At what strain along [11-20] under uniaxial stress does the maximum zone-centre phonon frequency without LO shift of MgZnO2 (P-3m1) reach 671.55 cm⁻¹, within 1.00 cm⁻¹? We answer this with r2SCAN calculations in the unnamed plane-wave code. Runs are limited to -2.4, -1.2, 0, +1.2 and +2.4 %, and no intermediate settings are available.

A first calculation is made at +2.4 % and gives 657.98 cm⁻¹. A value that is too low at the outermost setting leaves only one direction for the search. The next run therefore used +1.2 %, and the value obtained was 661.68 cm⁻¹.

From the last two runs, a linear estimate puts the target at roughly −2.0 %. The run at −2.4 %, the nearest available setting, gives 678.39 cm⁻¹. A straight line through the last two runs reaches the target at about −0.9 %. The nearest available setting is −1.2 %, which gives 671.95 cm⁻¹. With 671.95 cm⁻¹ at −1.2 %, the target is reached, and the search stops after four runs.